The aim is a mean nearest-neighbour distance of 1.966 Å for SnF4 (I4/mmm), within 0.001 Å, and the biaxial strain in the (001) plane needed for it is determined by calculation (rev-vdW-DF2, VASP 6.6.1). Only the settings -1.6, -0.8, 0, +0.8 and +1.6 % are available for the runs.

A first run was made at 0 %, giving 1.972 Å. It is known that stretching a crystal usually moves its atoms apart. As the current value is too high, -0.8 % is chosen for the next run, and a value of 1.966 Å is obtained. As the target is reached within the tolerance, the search is stopped. Two runs were made in all.